Target: a band gap of 1.50 eV, within 0.05 eV, among 9 crystals of space group P2_1/c that contain selenium. Each candidate is calculated separately with r2SCAN+D3(BJ) in VASP. Known mean atomic mass for all candidates:

| candidate | mean atomic mass (u) |
|---|---|
| SnH20Se2C8Cl4 | 15.28 |
| H8SeC9 | 10.84 |
| GeSeS | 61.22 |
| Se3Cl2 | 61.56 |
| Se | 78.97 |
| H3SeC4 | 16.25 |
| P2Se3 | 59.77 |
| ZrSe2 | 83.06 |
| GeSe2 | 76.86 |

The choice leans on earlier results for crystals of space group P2_1/c that contain selenium, where a higher mean atomic mass has mostly meant a smaller band gap.

1. First candidate: ZrSe2. Its band gap comes out at 0.62 eV.
2. Too low. Going to a lower mean atomic mass, I picked GeSeS (61.22 u), which gives 1.86 eV.
3. A straight line through the last two results puts the target at a mean atomic mass of about 67.56 u. Among the remaining candidates, Se3Cl2 comes nearest, at 61.56 u. It gives 1.83 eV.
4. Too high. Going to a higher mean atomic mass, I picked GeSe2 (76.86 u), which gives 1.54 eV.

This crystal fits the target of 1.50 eV. The search ends here.